The shear strain between [110] and [001] at which BP (zinc blende) reaches the wanted minimum direct gap

We looked for the shear strain between [110] and [001] that brings the minimum direct gap of BP (zinc blende) to 2.966 eV, with a tolerance of 0.020 eV, using revPBE in FLEUR. The structures we used were relaxed beforehand with a different method, PBEsol. The runs were limited to 0, +1.12, +2.25 and +3.38 %, so no other settings were available to us.

At 0 %, the result is 3.426 eV. The value from the first run, at the extreme setting, was too high. With only one direction left to go, we moved on to +1.12 %. This run gave 3.280 eV.

Following a straight line through the two latest points, the target should be at roughly +3.5 %. At +3.38 %, the closest setting available, we get 2.975 eV. We stopped here, since this result is within the tolerance. In total the search took three runs.